The task in this entry is to find, among 15 crystals of space group Cm that contain nitrogen, one whose band gap is 0.677 eV within 0.070 eV. Each candidate is calculated separately with PBE in the unnamed code.

The following table collects the mean nearest-neighbour distances of the candidates, taken from earlier calculations.

| candidate | mean nearest-neighbour distance (Å) |
|---|---|
| In5BN6 | 1.92 |
| Ga3In3B2N8 | 1.82 |
| Al3In2BN6 | 1.84 |
| TaCr5N6 | 2.01 |
| Al4GaBN6 | 1.80 |
| CrMo7N8 | 2.12 |
| TaMo5N6 | 2.18 |
| TaW5N6 | 2.19 |
| ScAlIn4N6 | 2.07 |
| YGa3N4 | 2.00 |
| AlGa3In3BN8 | 1.89 |
| Al2Ga6PN7 | 1.97 |
| Ti4SN4O | 1.92 |
| AlGaInN3 | 1.96 |
| Al2In6AsN7 | 2.10 |

I choose candidates with the help of earlier results for crystals of space group Cm that contain nitrogen: in these, the mean nearest-neighbour distance and the band gap mostly move in opposite directions, so a larger mean nearest-neighbour distance points to a smaller band gap.

For TaW5N6, the first candidate, the result is 0.000 eV. Too low. I therefore pick Al2In6AsN7, whose mean nearest-neighbour distance is smaller at 2.10 Å, and obtain 0.000 eV. To bring the value up I take TaCr5N6, whose mean nearest-neighbour distance of 2.01 Å is smaller. It yields 0.000 eV. That is too low, so I turn to a crystal with a smaller mean nearest-neighbour distance: In5BN6, whose mean nearest-neighbour distance is 1.92 Å. It gives 0.000 eV. The value falls short of the target. Next comes Al3In2BN6, with a smaller mean nearest-neighbour distance of 1.84 Å, and it gives 1.589 eV. On a straight line through the last two results the target lies at a mean nearest-neighbour distance of about 1.89 Å, so I go to AlGa3In3BN8, which comes nearest among the rest at 1.89 Å. It yields 0.679 eV. The search is complete after six runs, since this is the crystal sought.